We look for the biaxial strain in the (0001) plane at which Ge (P6_3/mmc) has a mean nearest-neighbour distance of 2.512 Å, within 0.001 Å. The runs use rev-vdW-DF2 in VASP. Admissible settings: 0, +1.2, +2.4 and +3.6 %. No intermediate values can be computed.

Starting at 0 % gives 2.491 Å. With the value too low, the next setting is chosen on the side indicated by physics: stretching a crystal usually moves its atoms apart. This gives +1.2 %, with the result 2.512 Å. With 2.512 Å at +1.2 %, the condition is fulfilled after two runs.